Finding the strain along [111] under uniaxial stress that gives SrS (rock salt) a chosen volume per atom

At which strain along [111] under uniaxial stress does the volume per atom of SrS (rock salt) reach 26.870 Å³, within 0.030 Å³? Calculations with PBEsol in VASP 6.6.1 answer this. The choice is limited to -1.2, 0, +1.2 and +2.4 %, since these are the only settings at which runs can be made.

The result of the first run, at -1.2 %, is 26.551 Å³. Here the value is too low, and stretching a crystal usually gives it more volume. This points to 0 % as the next setting, which yields 26.684 Å³. Drawing a straight line through the two latest points puts the target at roughly +1.7 %. At +1.2 %, the nearest available setting, the result is 26.821 Å³. Moving on in the same direction, the next run at +2.4 % gives 26.962 Å³. The search ends without a match. The target, 26.870 Å³, lies between the results of the neighbouring settings +1.2 % and +2.4 %, and both miss it by more than the tolerance. The nearest is +1.2 % at 26.821 Å³, and linear interpolation places the target near +1.6 %.